## The pressure at which LaC2 (I4/mmm) attains a chosen linear thermal expansion coefficient at 300 K

We next determine the pressure that gives LaC2 (I4/mmm) a linear thermal expansion coefficient at 300 K of 7.5 ×10⁻⁶/K, within 0.2 ×10⁻⁶/K, through a series of PBEsol calculations in VASP. Runs are available at 0, 2.5, 5, 7.5 and 10 GPa and at no other settings.

At 7.5 GPa, the starting point, the result is 6.6 ×10⁻⁶/K. The value lies below the target. With only one point we cannot tell the direction, so we tried 10 GPa next and obtained 5.9 ×10⁻⁶/K. Following a straight line through the two most recent runs, we expect the target around 4.3 GPa. At 5 GPa, the nearest available setting, we obtain 7.4 ×10⁻⁶/K. That result lies within the tolerance, and no further runs were needed. The search took three runs in total.